**Screening crystals that contain aluminium for a target longitudinal speed of sound**

In this section, 12 crystals that contain aluminium were searched for one with a longitudinal speed of sound of 4.237 km/s to within 0.100 km/s. The runs were made one after another with PET-OMat-S in UPET 0.3.1. For each candidate, the volume per atom was available from previous calculations, as the table shows.

```
candidate	structure	volume per atom (Å³)
ScAlO3	R3c	10.04
Cr2Al	I4/mmm	12.86
Al2CoNi	Pmma	11.83
AlPd7	Fm-3m	15.07
Al4CoRh	R-3m	16.00
Y5Al3N8	C2/m	12.96
Al2Ga4P3N3	Pm	15.66
Al6Ag2As3PTe4	Fmm2	26.86
Al2CuAsSe2	I-4m2	22.62
Al2NiAu	P3m1	15.13
CdAl2O4	spinel	10.88
Al8Co3Cu3Rh2	Pmm2	12.72
```

The selection was guided by earlier results for crystals that contain aluminium, in which the longitudinal speed of sound was mostly lower where the volume per atom was larger.

1. The search began with Al2Ga4P3N3, which gave 6.612 km/s.
2. The result exceeded the target, and a candidate with a larger volume per atom was chosen, Al2CuAsSe2 at 22.62 Å³. This gave 5.009 km/s.
3. A straight line through the last two results put the target at a volume per atom of about 25.97 Å³. Of the candidates left, Al6Ag2As3PTe4 came nearest, at 26.86 Å³, and it gave 4.294 km/s.

With this, the crystal in question had been found, and the search concluded.